## Among single layers that contain nitrogen: a crystal with a target electron affinity

The search is among 8 single layers that contain nitrogen. The target is an electron affinity of 3.1 eV, within 0.1 eV. Calculations are made singly, with RPBE in GPAW 26.7.0. For each candidate, mean nearest-neighbour distance has already been calculated. The results are given in the table.

| candidate | mean nearest-neighbour distance (Å) |
|---|---|
| AlN | 1.8207 |
| Al4P3N | 2.0491 |
| Ga3P2N | 2.0389 |
| Al2PN | 1.9447 |
| BN | 1.4568 |
| B3P2N | 1.6061 |
| Al3P2N | 1.9825 |
| Al4PN3 | 1.8899 |

Among single layers that contain nitrogen, a larger mean nearest-neighbour distance has mostly been found together with a larger electron affinity. The choice of candidates is guided by this.

The first candidate is Al4P3N. Its electron affinity comes out as 3.9 eV. The value is too high. The next candidate, Al4PN3, has a smaller mean nearest-neighbour distance (1.8899 Å). For it, 3.2 eV is obtained. This crystal meets the requirement. The search is finished after two runs.